We sought, among 14 crystals of two elements, a crystal with a minimum direct gap of 4.769 eV, within 0.200 eV. The minimum direct gap was calculated for one candidate at a time with PBE+D3(BJ) in VASP 6.6.1. All calculations used structures that had been relaxed beforehand with PBEsol.

The mean atomic mass of each candidate is already known and is listed below.

<table>
<tr><th>candidate</th><th>structure</th><th>mean atomic mass (u)</th></tr>
<tr><td>CsI</td><td>rock salt</td><td>129.9</td></tr>
<tr><td>Si3N4</td><td>P31c</td><td>20.0</td></tr>
<tr><td>Si3N4</td><td>I-43d</td><td>20.0</td></tr>
<tr><td>CaF2</td><td>Pmc2_1</td><td>26.0</td></tr>
<tr><td>BP</td><td>zinc blende</td><td>20.9</td></tr>
<tr><td>Ge3N4</td><td>P31c</td><td>39.1</td></tr>
<tr><td>GeO2</td><td>C222_1</td><td>34.9</td></tr>
<tr><td>SnO2</td><td>P3_221</td><td>50.2</td></tr>
<tr><td>Si3N4</td><td>Fd-3m</td><td>20.0</td></tr>
<tr><td>CuCl</td><td>wurtzite</td><td>49.5</td></tr>
<tr><td>AlF3</td><td>R-3c</td><td>21.0</td></tr>
<tr><td>SnO2</td><td>rutile</td><td>50.2</td></tr>
<tr><td>SnO2</td><td>P6_222</td><td>50.2</td></tr>
<tr><td>KCl</td><td>rock salt</td><td>37.3</td></tr>
</table>

The choice of the next candidate draws on earlier results for crystals of two elements, in which a higher mean atomic mass was mostly accompanied by a smaller minimum direct gap. For GeO2, taken first, the result is 3.505 eV. Since the result is too low, a candidate with a lower mean atomic mass was selected, namely Si3N4 (P31c) (20.0 u), which gives 4.751 eV. This is the crystal sought, identified after two runs.